Target: a bulk modulus of 204.7 GPa for BAs (zinc blende), within 3.0 GPa. Setting varied: pressure. Method: PBEsol in Quantum ESPRESSO. Values are available at 0, 4, 8, 12 and 16 GPa. Other settings have no entries.

We start at 0 GPa. This gives 140.4 GPa. The first result, from an end setting, was too low. Settings on one side are all that is left. We try 4 GPa next. The result is 155.3 GPa. By a straight line through the last two points, the target lies at about 17.3 GPa. Nearest setting: 16 GPa. Result: 202.9 GPa. This matches the target of 204.7 GPa within the tolerance. The search stops after three runs.